Sought: a crystal among 12 crystals of space group P4/mmm with a Debye temperature of 363.3 K, to within 20.0 K. Calculations use SevenNet-0 in SevenNet, one candidate after another.

Each candidate comes with a known mean atomic mass:

```
candidate   mean atomic mass (u)
TiNbN2                      42.2
CaCuSe2                     65.4
TiTaCo6                     72.8
LaAl2BiO6                   49.8
TaCo2Ru                    100.0
CaTe3                      105.7
ZrHfCN                      73.9
Ca2SnPbO6                   50.2
ZrHfGe2                    103.7
W3MoO12                     52.5
Al2CoPt                     77.0
Al2CoCuRu2                  63.1
```

The choice rests on earlier results for crystals of space group P4/mmm, in which a higher mean atomic mass mostly comes with a lower Debye temperature.

The first calculation, for LaAl2BiO6, gives 564.4 K. The result is too high. Next is Al2CoPt, whose mean atomic mass is higher at 77.0 u, and it gives 273.3 K. Linear estimate from the last two results: a mean atomic mass of about 68.6 u. The closest remaining candidate is CaCuSe2, at 65.4 u, giving 170.8 K. The result for CaCuSe2 moved away from the target, against the rule of thumb, so mean atomic mass is not all that counts. The search goes on. Since the value is too low, Ca2SnPbO6 follows, with its lower mean atomic mass of 50.2 u. The result is 453.2 K. A linear estimate puts the target near a mean atomic mass of 55.0 u, so W3MoO12, the nearest remaining at 52.5 u, comes next. The result is 587.1 K. Contrary to the rule of thumb, W3MoO12 lands further from the target. Mean atomic mass alone does not decide the outcome, and the search continues. Since the value is too high, Al2CoCuRu2 follows, with its higher mean atomic mass of 63.1 u. The result is 369.7 K. It is therefore the crystal that was sought, and no further candidates need checking.